**Crystals of space group R-3m that contain antimony with a desired maximum zone-centre phonon frequency without LO shift**

The target is a maximum zone-centre phonon frequency without LO shift of 336.66 cm⁻¹ within 8.00 cm⁻¹. Candidates are 14 crystals of space group R-3m that contain antimony, calculated successively with PBEsol in the unnamed plane-wave code.

From earlier calculations, the candidates have the following volumes per atom:

| candidate | volume per atom (Å³) |
|---|---|
| LiSbSe2 | 22.39 |
| Al2SbP | 19.27 |
| GaInSb2 | 25.26 |
| Sb | 29.81 |
| Ta3Sb2 | 20.74 |
| K5CuSb2 | 34.86 |
| Cs3K2AgSb2 | 40.05 |
| GaSb | 28.76 |
| KSbO2 | 16.36 |
| MgSn2Sb2 | 27.67 |
| Ga2SbP | 19.68 |
| Na4HgSb2 | 33.22 |
| In2SbP | 23.79 |
| Nb3Sb2 | 20.83 |

The choice is guided by earlier results for crystals of space group R-3m that contain antimony: those with a larger volume per atom mostly have a lower maximum zone-centre phonon frequency without LO shift. LiSbSe2 is tried first, with a maximum zone-centre phonon frequency without LO shift of 246.32 cm⁻¹. To raise the result, the next candidate has a smaller volume per atom: KSbO2 at 16.36 Å³, yielding 382.96 cm⁻¹. A linear estimate places the target near a volume per atom of 18.40 Å³. The closest remaining candidate, Al2SbP at 19.27 Å³, yields 311.49 cm⁻¹. The search ends without a match. The results so far and the guiding rule place the wanted volume per atom between 16.36 Å³ and 19.27 Å³, but no untried candidate falls in this interval. The closest result is that of Al2SbP, at 311.49 cm⁻¹.